The task is to find the biaxial strain in the (100) plane at which TiTaGe2 (Pmm2) has a volume per atom of 16.22 Å³, to within 0.03 Å³. Calculations with PBEsol, run in GPAW, are used for this. Only the settings -2, -1, 0, +1 and +2 % can be computed.

At 0 %, the starting point, the result is 16.08 Å³.

The current value is too low, and stretching a crystal usually gives it more volume. Accordingly, +2 % is chosen next. It gives 16.43 Å³.

A straight line through the last two runs reaches the target at about +0.8 %. The nearest available setting is +1 %, which gives 16.22 Å³.

The target is reached within the tolerance after three runs, and the search ends here.